At which biaxial strain in the (001) plane does the mean nearest-neighbour distance of AlIn2Sb2N (I-4m2) reach 2.4570 Å, within 0.0010 Å? This is answered by calculations with MACE-MPA-0 in MACE. The possible settings for a run are limited to -3, -2, -1 and 0 %, so the answer has to be found among these values.

We begin at 0 %, which yields 2.4641 Å. Because stretching a crystal usually moves its atoms apart, a result that is too high tells us which side to search next. The protocol takes -1 % and obtains 2.4564 Å. The deviation from the target is now within the tolerance. The search therefore ends after two runs. An exact value of 2.4570 Å would, by interpolation, lie at about -0.92 %.